We now ask which of 8 crystals of four elements has a volume per atom of 12.7 Å³, within 0.1 Å³. The volume per atom is calculated with rigid-ion Morse in LAMMPS 22 Jul 2025, one candidate at a time.

The table below lists the mean atomic mass of each candidate, which is already known.

| candidate | structure | mean atomic mass (u) |
|---|---|---|
| Mg4SiSnO8 | I-4 | 27 |
| Ba3Al2SnO8 | Cm | 51 |
| SrCaZr2O6 | I-42m | 41 |
| Sr4ZrTi3O12 | Im-3m | 39 |
| CaMgSi2O6 | C2/c | 22 |
| TiZn2SnO6 | C2/m | 39 |
| BaSr3Zr4O12 | Im-3m | 48 |
| MgSi2SnO7 | C2 | 28 |

In earlier results for crystals of four elements, crystals whose mean atomic mass is higher mostly have a volume per atom that is larger. This gives us a reasonable order in which to try the candidates.

The calculation for CaMgSi2O6 comes first and gives 11.3 Å³. The result is below the target. We therefore choose a candidate with a higher mean atomic mass, namely Sr4ZrTi3O12 at 39 u, and obtain 12.6 Å³. The result lies within the tolerance, which makes this the crystal sought. No further candidates need to be checked.